**The volume per atom of TiMoN2 (P-6m2) as a function of pressure, and where it hits the target**

At which pressure does the volume per atom of TiMoN2 (P-6m2) reach 9.830 Å³, within 0.010 Å³? We answer this with PET-OMat-S calculations in UPET 0.3.1. The settings available for the runs are 0, 3, 6 and 9 GPa, and no others.

At 9 GPa, the first result is 9.657 Å³.

Our value is too low, and pressure lowers the volume per atom. The search therefore moves to 3 GPa, where we get 9.831 Å³. That result is close enough to the target of 9.830 Å³, and we stop after two runs.